# Ta3AlC2 (P6_3/mmc): the strain along [0001] under uniaxial stress needed for a target uniaxial stress

Calculations with LDA in VASP 6.6.1 determine at which strain along [0001] under uniaxial stress the uniaxial stress of Ta3AlC2 (P6_3/mmc) reaches -4.927 GPa, to within 1.000 GPa. No setting other than -3, -1.5, +1.5 and +3 % can be run.

Starting at +1.5 %, the value is 4.976 GPa. It is known that more stretching needs more tensile stress. The value so far is too high, so the search continues with -3 %, which yields -9.582 GPa.

By a linear estimate the target lies at about -1.6 %. The run at -1.5 %, the nearest setting, gives -5.117 GPa. This is within the tolerance, so the search ends.